# Matching a target density within crystals that contain nitrogen

Which of 14 crystals that contain nitrogen has a density of 6.99 g/cm³, within 0.20 g/cm³? Runs with PBE in CP2K 2026.2 test one candidate at a time. The mean atomic mass is already known for each candidate:

```
candidate       structure  mean atomic mass (u)
Zr3HfNb2C3N3           Pm                  59.7
GaAlN2              P-6m2                  31.2
Lu2Y2N3F3              Pm                  62.7
Ti2NbCN2             P3m1                  38.1
Ge3N2                 R3m                  49.2
Hf5CN4               R-3m                  96.0
ScGaN2               C2/m                  35.7
GaBSbN3              P3m1                  40.7
BN            zinc blende                  12.4
ZrNbCN             P4/mmm                  52.5
Sr2Ru2N3F3           Fmm2                  47.6
Al3Ga2As3N2            Cm                  47.3
Zr2NbN3             P-3m1                  52.9
AlGaIn2N4              Pc                  47.8
```

Earlier results for crystals that contain nitrogen show a trend. Those with a higher mean atomic mass mostly have a higher density. This guides the choice of candidates.

The search starts with BN. Result: 3.45 g/cm³. Below the target. Next candidate: Ti2NbCN2, with a higher mean atomic mass of 38.1 u. Result: 6.22 g/cm³. A straight line through the last two results puts the target at a mean atomic mass of about 45.2 u. Of the candidates left, Al3Ga2As3N2 comes nearest with 47.3 u, and it gives 4.44 g/cm³. The result of Al3Ga2As3N2 contradicts the rule of thumb. It lies further from the target. The mean atomic mass is not the only factor. The search goes on. With the value too low, Lu2Y2N3F3 comes next for its higher mean atomic mass of 62.7 u, and it gives 7.00 g/cm³. This is the crystal we were looking for. No further candidate is needed.